The aim is a volume per atom of 10.459 Å³ for Li4Ti2SiGeO10 (P-4m2), with a tolerance of 0.009 Å³. The required biaxial strain in the (001) plane is located by a series of PET-MAD-S 1.6 calculations in UPET. The settings considered here are restricted to 0, +1.2, +2.4 and +3.6 %.

Starting at 0 %, the calculation gives 10.384 Å³. It is known that stretching a crystal usually gives it more volume. With the current value too low, the calculation was therefore repeated at +2.4 %, which yielded 10.517 Å³.

A straight line through the last two runs reaches the target at about +1.4 %. The nearest available setting, +1.2 %, gives 10.457 Å³. The result is therefore sufficiently close to the target of 10.459 Å³, and no further runs were needed.